At which biaxial strain in the (0001) plane does the density of Mg3BiSb (P3m1) reach 4.930 g/cm³, within 0.010 g/cm³? You answer this with PBEsol calculations in the unnamed code. You can run the calculation only at -1.6, -0.8, 0, +0.8 and +1.6 %.

A first calculation at −0.8 % gives 5.089 g/cm³.

The current value is too high. From physics we know that stretching a crystal usually lowers its density, so +0.8 % is the sensible next choice. It yields 4.977 g/cm³.

A straight line through the two latest points meets the target at roughly +1.47 %. At +1.6 %, the nearest setting, the result is 4.925 g/cm³.

This lies within the tolerance, so the search stops.